## Setting the maximum atomic spin moment of Zr2HfCr (Pmmm) by adjusting the biaxial strain in the (010) plane

The aim of this search is to find the biaxial strain in the (010) plane at which the maximum atomic spin moment of Zr2HfCr (Pmmm) reaches 2.205 μB, within 0.004 μB. The question is answered with PBEsol calculations in VASP. It should be kept in mind that the runs are restricted to the settings -3, -2, -1 and 0 %.

The initial run is made at 0 % and gives 2.238 μB. With the first run at an extreme setting and its value too high, all remaining choices lay on one side. Of these, -1 % was taken next. Its result was 2.203 μB. This is within the tolerance, and the search ends here after two runs.